The volume per atom of Si3Ge (P3m1) as a function of biaxial strain in the (10-10) plane

This brief looks for the biaxial strain in the (10-10) plane at which Si3Ge (P3m1) has a volume per atom of 20.483 Å³, to within 0.060 Å³. The calculations use Tersoff and are run with LAMMPS. For reference, the available settings are -2, -1, 0, +1 and +2 %, and no others.

We begin at +1 %, which gives 20.927 Å³.

The current value is too high. From physics, stretching a crystal usually gives it more volume, so the search steps to -1 %. This gives 20.360 Å³.

The target lies between the results at -1 % and +1 %, so the next run is at 0 %, between the two. It gives 20.641 Å³.

The search ends without a match. The target of 20.483 Å³ lies between the results for -1 % and 0 %, two neighbouring settings, but neither is within the tolerance. The closest is -1 %, with 20.360 Å³. A straight line between the two results reaches the target at about -0.6 %.